## A target estimated Vickers hardness among crystals of three elements

This section searches 13 crystals of three elements for an estimated Vickers hardness of 12.0 GPa, with a tolerance of 0.6 GPa. Each candidate is calculated in turn with r2SCAN using VASP 6.6.1. Earlier calculations give the bulk modulus of each candidate, listed in the following table.

| candidate | structure | bulk modulus (GPa) |
|---|---|---|
| Ga2AsP | Pmn2_1 | 81.04 |
| In4AsP3 | I-42m | 65.53 |
| AlGa2N3 | P3m1 | 201.99 |
| Ge2SiN4 | spinel | 275.42 |
| Si3Ge4Sn | P-43m | 75.31 |
| Si3GeC2 | Cmc2_1 | 159.44 |
| Al2InP3 | Imm2 | 83.22 |
| Ga4AsP3 | Pm | 84.02 |
| Al3AsP2 | I-4m2 | 86.16 |
| Ga3Sb2As | Imm2 | 59.43 |
| Si5Ge2Sn | Amm2 | 80.90 |
| In3SbP2 | P3m1 | 56.28 |
| AlBP2 | R3m | 110.25 |

Among crystals of three elements, a higher bulk modulus mostly goes with a higher estimated Vickers hardness, according to earlier results. The search makes use of this. For Al3AsP2, the first candidate, the calculation gives 7.5 GPa. This result is too low, so the next candidate has a higher bulk modulus: AlBP2, with 110.25 GPa. It gives 11.9 GPa. With this result the search for a crystal matching 12.0 GPa is complete.